**Tuning the mean nearest-neighbour distance of Nb5P6 (P6_3/mcm) by biaxial strain in the (0001) plane**

For Nb5P6 (P6_3/mcm), the biaxial strain in the (0001) plane that gives a mean nearest-neighbour distance of 2.474 Å, within 0.001 Å, is sought with PBEsol calculations in Quantum ESPRESSO 7.5. Available settings for runs: -1.5, -0.75, 0, +0.75 and +1.5 %, and none in between.

The search starts at 0 % and gets 2.484 Å.
The current value is too high. As stretching a crystal usually moves its atoms apart, the search steps to −1.5 % and obtains 2.474 Å.
The result lies within tolerance, and the search is complete after two runs.